Finding the thickness of a film with (110) faces that gives CdS (zinc blende) a chosen minimum direct gap

Which thickness of a film with (110) faces gives CdS (zinc blende) a minimum direct gap of 1.80 eV? The tolerance is 0.02 eV. Runs with PBE+D3 in PySCF 2.15.1 settle this. The structures used here come from an earlier relaxation with PBE. Only the settings 6.2, 10.4, 14.5 and 18.7 Å are available for runs.

The search starts at 10.4 Å. The value there is 1.59 eV. The target is higher. With one run only, the way to go is unclear. The next run is at 18.7 Å. It gives 1.35 eV.

The search went the wrong way. Going to the other side, at 6.2 Å, gives 1.81 eV. This value counts as a match for the target of 1.80 eV. The search ends here.

The table below lists all runs in the order in which they were made.

```
thickness (Å)  minimum direct gap (eV)
10.4                              1.59
18.7                              1.35
6.2                               1.81
```